Search over 11 crystals of three elements. Target minimum direct gap: 3.40 eV within 0.10 eV. Each candidate is a separate WC calculation in SIESTA.

Known formation energies from earlier calculations, listed by candidate:

```
candidate  structure  formation energy (eV/atom)
LaLuO3        I4/mcm                       -3.50
LaNbO4          P2/c                       -3.25
Ti3Si3N8          Pm                       -1.45
CaCrO4      I4_1/amd                       -2.53
ZnCd5Te6        P31m                       -0.25
Cu7AgO4         R-3m                       -0.36
La5ScO9           R3                       -3.56
Sr2CaSe3       P-3m1                       -2.20
BaSrF4        P4/mmm                       -4.06
K4ZnAs2       C222_1                       -0.47
NbBO4       I4_1/amd                       -2.75
```

Among crystals of three elements, a higher formation energy mostly goes with a smaller minimum direct gap. This is known from earlier results. The search uses it to pick candidates.

Candidate 1 is Cu7AgO4. The calculated minimum direct gap is 0.41 eV. The value is too low, so the search moves to a lower formation energy. NbBO4 has -2.75 eV/atom, and its result is 2.66 eV. A straight line through the last two results puts the target at a formation energy of about -3.54 eV/atom. La5ScO9 comes nearest among those left, at -3.56 eV/atom. It gives 3.86 eV. The two latest results on a straight line point to a formation energy near -3.25 eV/atom. Of the remaining crystals, LaNbO4 is closest, with -3.25 eV/atom. It gives 3.43 eV. This is the crystal that was looked for. The search ends here.